The band gap of LaLuO3 (P3m1) as a function of shear strain between [0001] and [1-100], with a search for a target value

For LaLuO3 (P3m1), I want the shear strain between [0001] and [1-100] that puts the band gap at 4.150 eV, within 0.004 eV. The runs use PBE in VASP. I can give results for 0, +2.25, +4.5 and +6.75 % only, since these are the settings at which runs are possible.

I start at +6.75 %, which gives 4.108 eV. The first run uses the setting at one end of the range and gives a value that is too low. Only settings on one side remain, so +4.5 % comes next. It gives 4.148 eV. It meets the target of 4.150 eV within the tolerance, so I made no further runs.